Calculations with PET-OMAD-S in UPET 0.3.1, done for one candidate at a time, are used to find which of 14 crystals of space group P4/nmm has a maximum zone-centre phonon frequency without LO shift of 539.57 cm⁻¹, within 20.00 cm⁻¹.

The following table lists the known mean atomic mass of every candidate.

```
candidate  mean atomic mass (u)
WS3                        70.0
LiBeP                      15.6
LaAgSb2                   122.6
CaZnAsF                    49.8
PbClF                      87.2
RbLiSe                     57.1
CaZn2Si2                   45.4
NaBe2Ge2                   37.3
SrAgTeF                    85.5
TiPbN2                     70.8
TaPdGe                    120.0
HfPdSiP                    86.0
BaZnAsF                    74.2
SrZnAsF                    61.7
```

Earlier results for crystals of space group P4/nmm show that those with a higher mean atomic mass mostly have a lower maximum zone-centre phonon frequency without LO shift. This guides the choice of candidates. The search begins with CaZnAsF, which gives 302.39 cm⁻¹. This is too low, so a crystal with a lower mean atomic mass comes next: NaBe2Ge2, whose mean atomic mass is 37.3 u. It gives 545.68 cm⁻¹. Since the result falls within the tolerance of the target, this crystal is the answer and the search ends.